Finding a crystal with a given Fermi velocity among crystals that contain molybdenum

We look for a crystal with a Fermi velocity of 3.27 ×10⁵ m/s, within 0.10 ×10⁵ m/s, among 9 crystals that contain molybdenum. Each candidate is calculated separately with LAK, using VASP. The mean atomic mass is already known for each candidate and is listed in the following table.

```
candidate          mean atomic mass (u)
Ti2AlMo (Heusler)                    55
VMo (Cmmm)                           73
TaMoC2 (P-3m1)                       75
VMo (CsCl type)                      73
TiMoC2 (R-3m)                        42
MoP (WC type)                        63
CrMoC2 (P-3m1)                       43
NbMo (CsCl type)                     94
MoSiC2 (P-4m2)                       37
```

Among crystals that contain molybdenum, a higher mean atomic mass has mostly gone together with a higher Fermi velocity in earlier results, and the search uses this as a guide.

We begin with CrMoC2, for which the calculation gives 2.88 ×10⁵ m/s. To raise the value toward the target, we move to a higher mean atomic mass with Ti2AlMo, whose mean atomic mass is 55 u. Its result is 3.32 ×10⁵ m/s. Its result matches the target of 3.27 ×10⁵ m/s within the tolerance, so the search stops after two runs with this crystal.